To see where the mean nearest-neighbour distance of SnS2 (single layer) comes to 2.574 Å within 0.002 Å, I varied the biaxial strain in its plane and calculated each case with PBEsol in VASP 6.6.1. I can't choose the setting freely. The runs can be done at -2.4, -1.2, 0, +1.2 and +2.4 % and at no other values.

I started at -1.2 % and got 2.558 Å. The value so far was too low. Since stretching a crystal usually moves its atoms apart, I knew which side to go to, and the next run at +1.2 % gave 2.581 Å. The last two runs, joined by a straight line, point to about +0.5 %. I went with 0 %, the closest I could do, which gave 2.569 Å. I ended without a setting that works. 0 % and +1.2 % are adjacent settings whose results bracket 2.574 Å, yet both miss the tolerance. 0 % comes closest at 2.569 Å, and interpolating linearly puts the target near +0.5 %.